# Search among crystals that contain oxygen for a target mean nearest-neighbour distance

I looked among 12 crystals that contain oxygen for a mean nearest-neighbour distance of 2.1035 Å, within 0.0100 Å. The mean nearest-neighbour distance was calculated for one candidate after another, with r2SCAN in GPAW.

The mean atomic mass of each candidate is already known and is listed below.

```
candidate  structure  mean atomic mass (u)
Hf2SiSnO8         Pm                 52.65
HfSnPb2O6     P4/mmm                 80.76
LaScTa2O8        I-4                 56.15
AlInO3           R3m                 37.96
ZrHfPb2O6        R3m                 78.01
Li2InRhO4      P-3m1                 36.95
TaNbV2O10         Pm                 38.27
Rb2CO3      P6_3/mcm                 38.49
KClO3            R3m                 24.51
VCrO3            R3c                 30.19
BaZrAl2O6     P4/mmm                 37.85
VIn2PO8         Amm2                 36.63
```

I relied on a trend seen in earlier results for crystals that contain oxygen: where the mean atomic mass is higher, the mean nearest-neighbour distance is mostly larger as well.

The first candidate is KClO3, and its mean nearest-neighbour distance comes out as 1.7762 Å. The result lies below the target, so the next candidate was LaScTa2O8, with a higher mean atomic mass of 56.15 u. Its result is 1.9583 Å. That is too low, so I turned next to a crystal with a higher mean atomic mass: ZrHfPb2O6, whose mean atomic mass is 78.01 u. It gives 2.1053 Å. This crystal is the one I was looking for.